We are given 8 crystals with the Heusler structure that contain tin. We look for one whose Fermi velocity equals 4.5 ×10⁵ m/s to within 0.2 ×10⁵ m/s. Each candidate is calculated separately with r2SCAN in GPAW 26.7.0. All crystal structures had been optimized with PBEsol before the calculations.

Each candidate's mean atomic mass is given below. These values are known before the search begins.

| candidate | mean atomic mass (u) |
|---|---|
| FeOs2Sn | 138.75 |
| MnNi2Sn | 72.76 |
| FeRu2Sn | 94.17 |
| LiAg2Sn | 85.35 |
| LiPd2Sn | 84.62 |
| MgNi2Sn | 65.10 |
| LiRh2Sn | 82.87 |
| FeIr2Sn | 139.75 |

Earlier results for crystals with the Heusler structure that contain tin show a trend. Those with a higher mean atomic mass mostly have a lower Fermi velocity. We use this to guide the choice.

First we take LiPd2Sn. Its Fermi velocity is 9.3 ×10⁵ m/s. The last result lies above the target. We pick FeIr2Sn, since its mean atomic mass of 139.75 u is higher. Its result is 2.7 ×10⁵ m/s. We are below the target. We therefore move to a lower mean atomic mass. The candidate FeOs2Sn has 138.75 u and gives 4.4 ×10⁵ m/s. This is within the tolerance. So this crystal is the one we were looking for.